Screening films that contain silicon for their work function

The task here is to find, among 10 films that contain silicon, a crystal whose work function is 4.257 eV within 0.030 eV. Each candidate is calculated in turn with r2SCAN in VASP. As a starting point, earlier calculations supply the mean nearest-neighbour distance of each candidate, summarised below.

```
candidate	crystal structure	film	mean nearest-neighbour distance (Å)
TaSi2C3(11-20)	P3m1	8.5 Å	1.7984
Ni2SiGe(001)	P2_1/m	17.0 Å	2.2890
HfSiSe(100)	P4/nmm	3.6 Å	2.5309
PtSi(001)	Pnma	5.9 Å	2.3986
CaSi2(11-20)	R-3m	9.5 Å	2.5663
NiPdSi2(010)	Pmmn	4.9 Å	2.3543
WMoSi4(100)	Cmmm	9.0 Å	2.5292
NiRuSiGe(100)	P2_1	13.9 Å	2.3560
HfPdSi(001)	Pnma	15.1 Å	2.5565
HfTiSiGe(010)	P2_1/m	7.4 Å	2.5408
```

The search is guided by a trend seen in earlier results for films that contain silicon, namely that those with a larger mean nearest-neighbour distance mostly have a smaller work function.

For PtSi(001), the first candidate, the calculation yields 4.801 eV. The result lies above the target, and we therefore turn to a crystal with a larger mean nearest-neighbour distance: CaSi2(11-20), whose mean nearest-neighbour distance is 2.5663 Å. It gives 3.735 eV. A linear estimate based on the last two points places the target at a mean nearest-neighbour distance of roughly 2.4842 Å. We therefore calculate WMoSi4(100), whose mean nearest-neighbour distance of 2.5292 Å is closest, and obtain 4.248 eV. The result agrees with the target within the tolerance, so the search ends with this crystal.